# Locating the biaxial strain in the (001) plane that gives Ti2Pt2SiGe (P-4m2) a chosen strain normal to the plane

The aim is to find the biaxial strain in the (001) plane at which the strain normal to the plane of Ti2Pt2SiGe (P-4m2) reaches −1.776 %, to within 0.200 %. Calculations with PBE in VASP 6.6.1 are used for this. No settings other than -1.6, -0.8, +0.8 and +1.6 % are available for calculation.

The first run, at −0.8 %, gives 0.994 %. With the result too high and given that a crystal that is stretched in a plane usually gets thinner across it, the search moves to +0.8 %: −0.956 %. A linear estimate from the last two runs puts the target near +1.47 %. The closest setting available, +1.6 %, gives −1.877 %. That is close enough to −1.776 %, and the search finishes here.